Runs with r2SCAN in the unnamed plane-wave code are used to locate the share of In replaced by Ga at which the bulk modulus of In2AsP (Pmn2_1) equals 80 GPa, within 1 GPa. Available settings for the runs: 0, 25, 50, 75 and 100 %. No other values can be run.

Starting at 25 %, the result is 65 GPa. The value is below the target, and the direction is not yet known. Second run at 75 % gives 74 GPa.

Not yet far enough. Continuing in the same direction to 100 % gives 80 GPa. The target was 80 GPa, and this result is within tolerance. Done.